Finding the pressure that gives GaAs (Pa-3) the wanted volume per atom

Problem: at which pressure does the volume per atom of GaAs (Pa-3) reach 20.4 Å³, to within 0.1 Å³? We answer this with PBE calculations in GPAW 26.7.0. Keep in mind that calculations are available only at 0, 1.5, 3 and 6 GPa, so the answer has to be one of these settings.

A first run at 0 GPa gives 22.1 Å³.

So far the result is too high. Recall that pressure lowers the volume per atom. Following that, we try 3 GPa next and obtain 21.1 Å³.

A straight line through the last two runs reaches the target at about 5.1 GPa. The nearest available setting is 6 GPa, which gives 20.3 Å³.

That is close enough to the target of 20.4 Å³, and the search ends after three runs.